Locating the biaxial strain in the (0001) plane at which TeSe (P3_221) reaches the wanted in-plane stress

Task for TeSe (P3_221): tune the biaxial strain in the (0001) plane until the in-plane stress hits -0.339 GPa, within 0.070 GPa. All runs use PBE+D3(BJ) in ABINIT. We can run the calculations only at -1.6, -0.8, +0.8 and +1.6 %.

First run at +1.6 %: 0.594 GPa. The value so far is too high. Since more stretching needs more tensile stress, the next run moves to -0.8 %, which gives -0.363 GPa.

This is within the tolerance, so the search stops here. For exactly -0.339 GPa, interpolation between runs suggests about -0.740 %.